The task is to tune the strain along [001] under uniaxial stress for PbTe (rock salt) until its volume per atom is 32.87 Å³, give or take 0.07 Å³. Each run is a PBEsol calculation in GPAW. The available settings are -2.4, -1.2, 0, +1.2 and +2.4 %. No other values can be run.

Starting at 0 % gives 33.22 Å³. So far the value is too high. Physics helps here: stretching a crystal usually gives it more volume. The next run therefore uses -2.4 % and gives 32.47 Å³. From the last two runs, a linear estimate gives about -1.1 %. The closest setting we can use is -1.2 %. This gives 32.85 Å³. The tolerance is met, and no further run is needed.